We need the biaxial strain in the (0001) plane that brings the density of Si3GeO8 (R-3) to 4.93 g/cm³, within 0.01 g/cm³. Runs are made with CHGNet 0.3.0 in the chgnet package. Runs are possible at -1.5, 0, +1.5 and +3 % only.

The first run is at 0 %. It gives 5.00 g/cm³. Current result: too high. From physics, stretching a crystal usually lowers its density. So the search moves to +1.5 %. Result: 4.93 g/cm³. The target was 4.93 g/cm³. This result is within the tolerance, so the search stops.